Which of these 13 films that contain sodium has an ionisation energy of 4.856 eV, within 0.200 eV? I calculated the ionisation energy one candidate at a time with PBE0@PBE in GPAW 26.7.0. The geometries used here were relaxed with PBEsol first.

We already have the band gap for all candidates from earlier calculations:

| candidate | crystal structure | film | band gap (eV) |
|---|---|---|---|
| Na3PS4(001) | I-43m | 17.3 Å | 4.2 |
| CsK3Na2Br6(11-20) | – | 7 Å, Na at the surface | 5.7 |
| NaNbO3(11-20) | R3c | 8.2 Å | 5.4 |
| NaSrAs(10-10) | P-62m | 13.5 Å | 1.7 |
| Na2CdSnSe4(010) | C2/m | 6.0 Å | 2.3 |
| NaC(110) | I4_1/acd | 4.7 Å | 5.5 |
| NaInTe2(101) | I4/mcm | 5.4 Å | 2.4 |
| NaAgCl2(001) | – | 11 Å, Na at the surface | 4.0 |
| NaTaO3(11-20) | R3c | 5.5 Å | 6.4 |
| Na3SbSe4(001) | I-43m | 18.5 Å | 2.7 |
| NaS(10-10) | P-62m | 17.6 Å | 2.2 |
| NaMgF3(100) | Pnma | 11.0 Å | 8.9 |
| Na2BrCl(110) | P4/mmm | 14.4 Å | 6.6 |

The choice leans on earlier results for films that contain sodium, where a larger band gap has mostly meant a higher ionisation energy.

NaAgCl2(001) goes first and comes out at 6.169 eV.

Too high. Going to a smaller band gap, I picked NaInTe2(101) (2.4 eV), which gives 4.990 eV.

This result fits, so this crystal is the answer and the search ends.